We searched among 12 crystals of four elements for one with a volume per atom of 10.75 Å³, within 0.70 Å³, calculating the volume per atom with r2SCAN+rVV10 in the unnamed plane-wave code for one candidate at a time.

The mean atomic mass of each candidate is already known and is listed in the following table.

| candidate | structure | mean atomic mass (u) |
|---|---|---|
| Mg2Cd4Se5S | P3m1 | 77.10 |
| CuPb2TeO6 | I4/m | 70.15 |
| Cd2SiGeO6 | R3 | 42.15 |
| Al6CoNi3Ru2 | Cmmm | 49.92 |
| Ge2SnPbSe4 | Pm | 98.38 |
| LaGa2BiO6 | I-42m | 58.33 |
| SnSb2Te2Se2 | R3m | 110.77 |
| Ba2HfMnO6 | P4/mmm | 60.41 |
| Al2Ga3InN6 | P31m | 38.50 |
| HfGeSn2O8 | Pm | 51.38 |
| Sn3Pb3Te5S | Pmmm | 137.32 |
| MnFe3Ni2Pt2 | Pmmm | 91.25 |

Since earlier results for crystals of four elements show that a larger volume per atom is mostly found where the mean atomic mass is higher, the search was directed accordingly.

For the first candidate, MnFe3Ni2Pt2, we obtain a volume per atom of 12.83 Å³. The value exceeds the target, and we therefore selected Mg2Cd4Se5S, whose mean atomic mass of 77.10 u is lower. Its calculation gives 27.04 Å³. Against the rule of thumb, Mg2Cd4Se5S yields a value further from the target, so the mean atomic mass alone cannot account for the trend. We continued with the candidates still left. As the value lies above the target, the search continued with Cd2SiGeO6, which has a lower mean atomic mass of 42.15 u and gives 10.73 Å³. This candidate is accordingly the crystal in question, which brought the search to an end.